Using PBE0 in VASP 6.6.1, we calculate the band gap of 10 crystals of space group P2/m one at a time until one comes to 2.218 eV, within 0.300 eV. Before these calculations, the structures were relaxed with a different method, PBE.

Each candidate comes with a known mean atomic mass, as listed below.

| candidate | mean atomic mass (u) |
|---|---|
| Si3GeO8 | 23.7 |
| LaYF6 | 42.7 |
| Pb6Se5S | 139.2 |
| LaLuF6 | 53.5 |
| Gd4SeSO4 | 80.4 |
| CsRbCdSnI6 | 121.1 |
| LaScF6 | 37.2 |
| MgZnSi2N4 | 25.2 |
| Na5AgF6 | 28.1 |
| InCu7O4 | 52.0 |

To choose the next candidate, we rely on a trend seen in earlier results for crystals of space group P2/m: a higher mean atomic mass mostly comes with a smaller band gap.

For the first candidate, Na5AgF6, the calculation gives 5.212 eV. Too high, so we move to a higher mean atomic mass and try LaLuF6 (53.5 u). Its result is 9.780 eV. LaLuF6 takes us further from the target, which the rule of thumb does not predict. The mean atomic mass alone does not decide the outcome, so the search goes on. To bring the result down, we choose Pb6Se5S, whose mean atomic mass is higher at 139.2 u. The calculation gives 1.511 eV. A straight line through the last two results puts the target at a mean atomic mass of about 131.9 u. Of the candidates left, CsRbCdSnI6 comes nearest (121.1 u), and it gives 2.113 eV. The value agrees with the target within the tolerance, and the search is complete after four runs.